## A crystal with a target effective hole mass among crystals of three elements

The question is which of 8 crystals of three elements has an effective hole mass within 0.05 mₑ of 0.34 mₑ. Calculations with PBEsol in FLEUR are made for one candidate after another. The structures were not relaxed at the level used here. They were relaxed beforehand with PBE.

For each candidate, the band gap is available from earlier calculations. The table that follows gives these values.

| candidate | structure | band gap (eV) |
|---|---|---|
| ScCuS2 | P3m1 | 0.8 |
| Mn2BiI | P-6m2 | 0.4 |
| ScInN2 | R-3m | 1.8 |
| ScGaN2 | P3m1 | 2.0 |
| HfGeO4 | Cmmm | 1.4 |
| Sc2GeSe4 | I-4m2 | 0.5 |
| LiZnN | P-43m | 0.7 |
| MgTlH3 | cubic perovskite | 0.7 |

For crystals of three elements, earlier results link band gap and effective hole mass. Those with a larger band gap mostly have a larger effective hole mass. This relation guides the choice. The first calculation is for ScInN2. It yields an effective hole mass of 0.40 mₑ. The result is above the target. The next candidate, ScCuS2, has a smaller band gap of 0.8 eV and gives 0.47 mₑ. Contrary to expectation, ScCuS2 lies further from the target. This shows that the band gap alone does not decide the outcome. Since the result lies above the target, a crystal with a smaller band gap is taken next: LiZnN, at 0.7 eV, which gives 0.34 mₑ. The result meets the target of 0.34 mₑ within the tolerance. This crystal is the one sought, and the search ends after three runs.